# Adjustment of strain along [11-20] under uniaxial stress toward a set volume per atom for AlGaInN3 (P3m1)

The target was a volume per atom of 12.575 Å³ for AlGaInN3 (P3m1), within 0.010 Å³, reached by varying the strain along [11-20] under uniaxial stress. The calculations used PBEsol in VASP. Runs were possible only at 0, +1.2, +2.4 and +3.6 %.

The search started at 0 %, which gave 12.380 Å³. The last value came out too low. As stretching a crystal usually gives it more volume, the appropriate side was clear, and +2.4 % produced 12.517 Å³. From a straight line through the last two points, the target lay at about +3.4 %. A run at the nearest available setting, +3.6 %, returned 12.579 Å³. The tolerance was met at this point, and the search for 12.575 Å³ was complete.